Our goal is a formation energy of -0.254 eV/atom, within 0.030 eV/atom, among 14 crystals of space group P2/m. We compute the formation energy of one candidate after another with rVV10 in VASP 6.6.1. We already know the mean atomic mass of every candidate, as the table shows.

| candidate | mean atomic mass (u) |
|---|---|
| TiVTe4 | 102 |
| TiPdTe4 | 111 |
| TiIrSe4 | 93 |
| IrOsSe4 | 116 |
| ZrMoS4 | 53 |
| Zr2MoSnTe8 | 118 |
| TiFeTe4 | 102 |
| HfMoTe2Se2 | 115 |
| CrCuBr4 | 73 |
| TaPtSe4 | 115 |
| VSnTe4 | 113 |
| HfPdS4 | 69 |
| ZrPtS4 | 69 |
| VPtTe4 | 126 |

For crystals of space group P2/m, earlier results link a higher mean atomic mass to a higher formation energy in most cases. We let this steer the search. For TiVTe4, our first candidate, the formation energy is -0.436 eV/atom. Since the value lies below the target, we move to a higher mean atomic mass and take HfMoTe2Se2, at 115 u. It yields -0.565 eV/atom. The value for HfMoTe2Se2 departs from the target, against expectation. We keep in mind that the mean atomic mass is only a guide, and go on. Since the value lies below the target, we move to a higher mean atomic mass and take VPtTe4, at 126 u. It yields -0.249 eV/atom. This is the crystal we are looking for, so the search stops here.